## Biaxial strain in the (0001) plane needed to reach a target mean nearest-neighbour distance in LiNbO3 (R-3c)

For LiNbO3 (R-3c), the question is which biaxial strain in the (0001) plane gives a mean nearest-neighbour distance of 1.999 Å, within 0.005 Å. Calculations with WC, run in SIESTA 5.4.2, are used to answer it. The runs were limited to -3, -1.5, 0, +1.5 and +3 %, and any answer has to be chosen from among these settings.

Run one is made at -3 %. It gives 1.911 Å. The value so far is too low. Since stretching a crystal usually moves its atoms apart, the next setting to try is 0 %, which gives 1.986 Å. Going on in the same direction, the next calculation is at +1.5 %. It gives 2.001 Å. That result is close enough to the target of 1.999 Å, and no further runs are needed. Between the calculated points, an interpolation places exactly 1.999 Å at roughly +1.30 %.

Each run mentioned above appears in the table below, listed in the order of execution.

| strain (%) | mean nearest-neighbour distance (Å) |
|---|---|
| -3 | 1.911 |
| 0 | 1.986 |
| 1.5 | 2.001 |